**Search over share of Ga replaced by Zn for a set distance to the site's neighbours of Ga4InAs4P (Cm)**

Search for the share of Ga replaced by Zn that brings the distance to the site's neighbours of Ga4InAs4P (Cm) to 2.465 Å, within 0.001 Å, using PBE calculations in VASP. Only 0, 8.33, 12.5 and 25 % can be run, and nothing else is available.

Run 1, at 8.33 %, gives 2.447 Å. The value is too low, but a single run gives no direction. Tried 0 % next and got 2.466 Å. That meets the target of 2.465 Å within tolerance. No further runs needed.